Using VASP with rev-vdW-DF2, candidates from 12 crystals of four elements are calculated one by one until one has a volume per atom of 30.4 Å³ within 0.4 Å³. The table below lists the mean atomic mass of each candidate, which is already known.

```
candidate          mean atomic mass (u)
SnPbCl2O2 (Pc)                    71.47
Zr2TiWSe8 (P2/m)                  87.16
TiZnAs2S8 (C2)                    43.30
Ti2VSe4S2 (P3m1)                  58.52
NbPb3PO8 (R3m)                    67.19
Al3B3AsN5 (Cm)                    21.53
GeBi2Sb2S7 (P3m1)                 79.88
Re4TeSe5S2 (P3m1)                110.95
CdGeSb2Te5 (P3m1)                118.51
ReMo2Se3S3 (Cm)                   79.02
AgBiSeCl2 (Cmcm)                  93.34
Zn2GePbO4 (P4mm)                  59.32
```

For crystals of four elements, a higher mean atomic mass has mostly gone with a larger volume per atom in earlier results. The choice is guided by that.

For GeBi2Sb2S7, the first candidate, the volume per atom is 24.3 Å³. Since the result falls short of the target, CdGeSb2Te5 follows, with a higher mean atomic mass of 118.51 u, and yields 30.3 Å³. The search ends here, after two runs: this crystal meets the target, 30.4 Å³.